Adjustment of biaxial strain in the (100) plane to reach a set density for Co4NiCu5 (Cm)

For Co4NiCu5 (Cm), the biaxial strain in the (100) plane giving a density of 8.79 g/cm³, to within 0.03 g/cm³, was sought through a series of calculations with EAM in LAMMPS. The runs were restricted to the following settings: -1.2, 0, +1.2 and +2.4 %.

The first run, at 0 %, gave 8.84 g/cm³. +1.2 % was tried next and gave 8.71 g/cm³. It had been chosen because the value was too high and because stretching a crystal usually lowers its density. Neither 0 % nor +1.2 % gave a result within the tolerance, although the two settings were neighbours and their results enclosed the target of 8.79 g/cm³. Of the two, 0 % was closer, with 8.84 g/cm³. The target would have been reached at about +0.5 % on a straight line between them.